Which of these 9 films with (010) faces that contain silicon has a density of states near the Fermi level of 1.26 states/eV per atom, give or take 0.02 states/eV per atom? We go through them one by one, computing the density of states near the Fermi level with PBE in VASP. Earlier calculations provide the mean nearest-neighbour distance for all of the candidates, collected in this table:

| candidate | crystal structure | film | mean nearest-neighbour distance (Å) |
|---|---|---|---|
| La2CdSi(010) | Amm2 | 4.5 Å | 2.88 |
| Ca2AgSi(010) | Amm2 | 7.8 Å | 2.81 |
| CoPdSi2(010) | P2_1/m | 6.6 Å | 2.26 |
| NiPtSi2(010) | – | 12 Å, Pt at the surface | 2.34 |
| TiNbSi2(010) | Immm | 6.8 Å | 2.59 |
| Zr2AlSi(010) | – | 8 Å, Al at the surface | 2.62 |
| Ni2Pd2Si2GeSn(010) | – | 12 Å, Sn at the surface | 2.41 |
| NiSi(010) | Pnma | 6.8 Å | 2.27 |
| HfIrSi2(010) | Pmn2_1 | 11.5 Å | 2.51 |

We lean on earlier results for films with (010) faces that contain silicon here, which show that those with a larger mean nearest-neighbour distance mostly also have a higher density of states near the Fermi level. The first candidate is NiPtSi2(010), with a density of states near the Fermi level of 0.51 states/eV per atom. Since that is too low, La2CdSi(010), with a larger mean nearest-neighbour distance of 2.88 Å, is next. Result: 1.27 states/eV per atom. That matches the target of 1.26 states/eV per atom, so this is the crystal the search was after.